AlIr (CsCl type): Fermi velocity against pressure

Problem: find the pressure at which the Fermi velocity of AlIr (CsCl type) reaches 5.100 ×10⁵ m/s within 0.020 ×10⁵ m/s. The Fermi velocity is calculated with MS2 in VASP. Calculations are available only at the following settings: 0, 2.5, 5 and 10 GPa.

The search begins at 0 GPa, where the value obtained is 4.770 ×10⁵ m/s.

An extreme setting was used first and gave a value below the target. The search is thus confined to the settings on the opposite side, of which 2.5 GPa is taken next. It yields 4.861 ×10⁵ m/s.

Assuming a straight line through the last two results, the target lies near 9.1 GPa. The run is made at the closest available setting, 10 GPa, and gives 5.087 ×10⁵ m/s.

The deviation from 5.100 ×10⁵ m/s is within the tolerance. The search is complete after three runs.